**Finding a crystal with a set band gap among crystals that contain germanium**

To find which of 9 crystals that contain germanium reaches a band gap of 2.346 eV within 0.100 eV, we ran r2SCAN calculations in the unnamed plane-wave code, one candidate at a time. The structures used here had been relaxed beforehand with PBEsol.

The candidates and their already known mean atomic masses were as follows.

```
candidate           mean atomic mass (u)
Si2Ge3SnN8 (C2)                     36.1
GeSnTe2 (Cm)                       111.6
NbCo6Ge6 (P6/mmm)                   67.9
Si5Ge4C (Imm2)                      44.3
Li4Cd2SiGeO8 (Pm)                   30.1
Cs2GePbI6 (Fm-3m)                  130.7
PdPtGe2 (Pmn2_1)                   111.7
Si2Ge3SnN8 (Pm)                     36.1
Co2Ni2SiGe (P-6m2)                  56.0
```

Earlier results had shown that, for crystals that contain germanium, the mean atomic mass and band gap mostly move in opposite directions, a higher mean atomic mass going with a smaller band gap. This informed the choice.

For Li4Cd2SiGeO8, the first candidate, the result was 3.282 eV. Too high. The next candidate, NbCo6Ge6, had a higher mean atomic mass of 67.9 u and came out at 0.000 eV. The last two results, on a straight line, pointed to a mean atomic mass of about 40.9 u. Among those left, Si5Ge4C (44.3 u) was nearest. Its result was 0.000 eV. Since the result was too low, we chose Si2Ge3SnN8 (C2), with a lower mean atomic mass (36.1 u). Its result was 2.401 eV. The result was within the tolerance, and the search ended with this crystal.